**The lattice parameter a of crystals of the 2H-MoS2 type and the search for a target value**

A lattice parameter a of 3.164 Å is wanted, within 0.020 Å. The candidates are 8 crystals of the 2H-MoS2 type. Each is calculated in turn, with r2SCAN+rVV10 in the unnamed plane-wave code. The candidates are listed below, with their known mean atomic mass.

```
candidate  mean atomic mass (u)
HgI2                        151
WS2                          83
WSe2                        114
MoSe2                        85
MoS2                         53
SiS2                         31
MoTe2                       117
PtSe2                       118
```

The choice is guided by earlier results for crystals of the 2H-MoS2 type. In these, a higher mean atomic mass mostly went with a larger lattice parameter a.

The first candidate is MoTe2. Its lattice parameter a comes out as 3.542 Å. The value is too high. The next candidate, MoSe2, has a lower mean atomic mass (85 u). For it, 3.305 Å is obtained. The last two results are joined by a straight line. It meets the target near a mean atomic mass of 66 u. So MoS2 is taken, at 53 u, and gives 3.173 Å. The crystal sought has therefore been found.